# Minimum direct gap of Ba2TaBiO6 (R-3) as a function of biaxial strain in the (0001) plane

At which biaxial strain in the (0001) plane does the minimum direct gap of Ba2TaBiO6 (R-3) reach 2.517 eV, within 0.005 eV? PBE calculations in Quantum ESPRESSO 7.5 are used to find out. Structure relaxation had been done beforehand with PBEsol. Calculations are available only at -1, 0, +1 and +2 %.

The search begins at -1 %, with a result of 2.606 eV. Since the first run, at the extreme setting, came out too high, the search can only move in one direction. 0 % comes next and gives 2.595 eV. The direction is right, so the search continues further, to +1 %, and obtains 2.562 eV. The last two runs, joined by a straight line, point to about +2.4 %. At +2 %, the nearest setting available, the result is 2.514 eV. With the result this close to 2.517 eV, within the tolerance, no further runs are needed. The search took four runs.

The table gives every run in the order of execution.

```
strain (%)	minimum direct gap (eV)
-1	2.606
0	2.595
1	2.562
2	2.514
```